**Tuning the volume per atom of WSeS (P-3m1) through the strain along [1-100] under uniaxial stress**

For WSeS (P-3m1), we search for the strain along [1-100] under uniaxial stress that gives a volume per atom of 19.46 Å³, within 0.03 Å³, using PET-MAD-S 1.6+D3(BJ) as implemented in UPET. We compute this quantity only at -2.4, -1.2, 0, +1.2 and +2.4 %.

We start at +2.4 % and obtain 19.64 Å³. The value so far is too high. Since stretching a crystal usually gives it more volume, the next run uses +1.2 %, which gives 19.48 Å³. The result meets the tolerance, and no further runs are needed.